The question considered here is which pressure gives VCrSe4 (Imma) a lattice parameter c of 9.963 Å, to within 0.010 Å. It is answered with PBE calculations carried out in the unnamed plane-wave code. The set of settings at which calculations were possible is limited to 0, 0.5, 1 and 2 GPa.

The first calculation, at 0 GPa, gives 10.009 Å.

The search has so far produced a value that is too high. As pressure usually shortens the lattice parameters, the next run is made at 0.5 GPa, which returns 9.960 Å. Since this agrees with the target of 9.963 Å to within the tolerance, the search concludes after two runs.